We want to find the pressure at which TiMoN2 (P-3m1) has a maximum zone-centre phonon frequency without LO shift of 620.8 cm⁻¹, within 2.0 cm⁻¹. To find it, we use calculations with PBEsol, carried out in Quantum ESPRESSO. Calculations are available only at the following settings: 0, 5, 10 and 15 GPa.

We start at 15 GPa and obtain 670.0 cm⁻¹.

Since the first run already sat at one end of the range of settings and its value was too high, the remaining candidates all lie on one side of it. Of these, 10 GPa comes next, and it gives 654.8 cm⁻¹.

From a straight line through the two most recent results, the target lies at about −1.2 GPa. So the next run is at 0 GPa, the nearest available setting. It gives 622.2 cm⁻¹.

That is close enough to 620.8 cm⁻¹, and the search stops after three runs.